Screening crystals that contain aluminium for a chosen value of the band gap

Here the search runs over 9 crystals that contain aluminium, seeking a band gap of 3.0 eV within 0.3 eV. We compute one candidate at a time, with LDA (VWN) in FLEUR. Before these calculations, the structures were relaxed using PBEsol, which is not the method used for the values here.

The table below gives the known mean atomic mass of each candidate.

```json
[
  {"candidate": "AlAs (rock salt)", "mean atomic mass (u)": 51},
  {"candidate": "LiAlO2 (R-3m)", "mean atomic mass (u)": 16},
  {"candidate": "Al2Ir (antifluorite)", "mean atomic mass (u)": 82},
  {"candidate": "YAl2InN4 (P3m1)", "mean atomic mass (u)": 39},
  {"candidate": "AlF3 (R-3c)", "mean atomic mass (u)": 21},
  {"candidate": "ZrAlSiC (P4/mmm)", "mean atomic mass (u)": 40},
  {"candidate": "Al2O3 (R3m)", "mean atomic mass (u)": 20},
  {"candidate": "Nb3Al7Pt2 (Fmmm)", "mean atomic mass (u)": 71},
  {"candidate": "TiTa2Al (P4/mmm)", "mean atomic mass (u)": 109}
]
```

Earlier results for crystals that contain aluminium show that those with a higher mean atomic mass mostly have a smaller band gap. This guides the choice of the next candidate.

1. The first candidate is AlF3, with a band gap of 7.5 eV.
2. Too high. The next candidate, Nb3Al7Pt2, has a higher mean atomic mass (71 u) and gives 0.0 eV.
3. The linear estimate from the last two results places the target near a mean atomic mass of 51 u. The closest remaining candidate is AlAs, at 51 u, which yields 0.0 eV.
4. That is too low, so next we take a crystal with a lower mean atomic mass: YAl2InN4, whose mean atomic mass is 39 u. It gives 1.4 eV.

The search ends without a match. On the results so far and the rule guiding the search, the crystal sought should have a mean atomic mass between 21 u and 39 u, yet none of the untried candidates falls in that range. The closest result was that of YAl2InN4, at 1.4 eV.